This study addressed the volume per atom required for a pressure of 7.0 GPa in GeCl2 (fluorite), within 0.5 GPa. The pressure was calculated with PBE using VASP. Only the settings 21.269, 21.993, 25.618 and 26.585 Å³ were available for the calculations.

We started at 21.993 Å³ and obtained 5.0 GPa. Because a smaller volume means a higher pressure and the last result was too low, the search proceeded to 21.269 Å³. This run gave 7.3 GPa. This met the target of 7.0 GPa within the tolerance, completing the search after two runs. From interpolation between the runs, the exact target of 7.0 GPa was estimated at about 21.363 Å³.